Candidates: 13 films with (100) faces. Wanted: a net spin moment per atom of 2.538 μB, tolerance 0.090 μB. The net spin moment per atom is computed candidate by candidate with PBEsol in Quantum ESPRESSO.

Earlier calculations give the density of states near the Fermi level for every candidate. These values are listed here.

```
candidate       crystal structure                     film  DOS within 0.2 eV of the Fermi level (states/eV per atom)
CaCoNiP2(100)               I-4m2                    3.8 Å                                                       0.71
CaMnSn(100)                P4/nmm                    4.4 Å                                                       1.16
TaCrO4(100)                  Cmmm                    9.7 Å                                                       0.40
CaMn2Ge2(100)              I4/mmm                    3.9 Å                                                       0.76
MnCoB2(100)                Pmn2_1                    9.0 Å                                                       0.51
MnFeCo(100)                  I4mm                    4.2 Å                                                       1.33
CrO2(100)                       –    9 Å, O at the surface                                                       0.37
Fe2Co(100)                   Fmmm                    7.0 Å                                                       0.98
MgMnGe(100)                P4/nmm                    5.7 Å                                                       0.69
MnFeNi3(100)                    –   7 Å, Mn at the surface                                                       0.89
Mn4AsP3(100)                    –  10 Å, As at the surface                                                       0.81
CoNiPt(100)                P4/nmm                    3.9 Å                                                       1.41
LaCoCuGe2(100)              I-4m2                    8.3 Å                                                       0.73
```

The search relies on earlier results for films with (100) faces. In these, the net spin moment per atom is mostly larger where the density of states near the Fermi level is higher.

CaMn2Ge2(100) is calculated first. It gives 1.286 μB. The value is too low, so the search moves to a higher density of states near the Fermi level. MnFeCo(100) has 1.33 states/eV per atom, and its result is 2.548 μB. The target was 2.538 μB. This crystal meets it. No further candidates are needed.